At which share of Cl replaced by H does the transverse speed of sound of NaCl (rock salt) reach 2.623 km/s, within 0.050 km/s? We answer this with PET-OMAD-S calculations in UPET. We can run calculations at 0, 25, 75 and 100 %, and at no other settings.

The search begins at 75 %, with a result of 3.249 km/s. This is too high, and a single run does not show which way to go, so a second run follows at 25 %. It gives 2.826 km/s. A linear estimate through the two most recent results points to about 1 %. At 0 %, the nearest setting available, we get 2.642 km/s. With the result inside the tolerance around the target of 2.623 km/s, the search is complete.